For MoSi2C3 (Imm2), we search for the strain along [100] under uniaxial stress that gives a density of states near the Fermi level of 0.404 states/eV per atom within 0.004 states/eV per atom. The calculations use PBE in SIESTA 5.4.2. Only the settings -2.25, -1.5, -0.75 and 0 % are open to calculation.

We start at 0 % and obtain 0.488 states/eV per atom.

A first result above the target at the outermost setting leaves only one direction open. The search therefore turns to -1.5 % and finds 0.434 states/eV per atom.

The last two runs, joined by a straight line, point to about -2.33 %. At -2.25 %, the nearest available setting, the result is 0.404 states/eV per atom.

This is close enough to the target of 0.404 states/eV per atom, which ends the search after three runs.